**Finding the strain along [0001] under uniaxial stress for a target density in Ga3InO6 (R3)**

The goal is a density of 6.74 g/cm³ for Ga3InO6 (R3), within 0.01 g/cm³. The setting varied is the strain along [0001] under uniaxial stress. Calculations use PET-OMAD-S in UPET 0.3.1. The available settings are limited to -1.5, -0.75, 0, +0.75 and +1.5 %.

The starting setting is 0 %. The calculated value there is 6.69 g/cm³. The value so far is too low. Since stretching a crystal usually lowers its density, the next setting is taken from the side this points to. That setting is −0.75 %. It gives 6.72 g/cm³. The linear estimate through the two latest points is −1.25 %. Rounded to an available setting, this is −1.5 %. The calculation there gives 6.74 g/cm³. The result is close enough to the target. The search finishes after three runs.

Each run of the workflow has one row in the table below. The rows keep the order of the runs.

| strain (%) | density (g/cm³) |
|---|---|
| 0 | 6.69 |
| −0.75 | 6.72 |
| −1.5 | 6.74 |